The task is to find the biaxial strain in the (010) plane at which YSc4N5 (C2/m) has a mean nearest-neighbour distance of 2.198 Å, within 0.004 Å, using PET-OMAD-S in UPET. Calculations are available only at the following settings: -4.5, -3, -1.5 and 0 %.

A first run is made at −3 %. It gives 2.173 Å.

It is known that stretching a crystal usually moves its atoms apart. As the value is too low, the search moves to −1.5 % and obtains 2.198 Å. With this value inside the tolerance, the search is complete after two runs.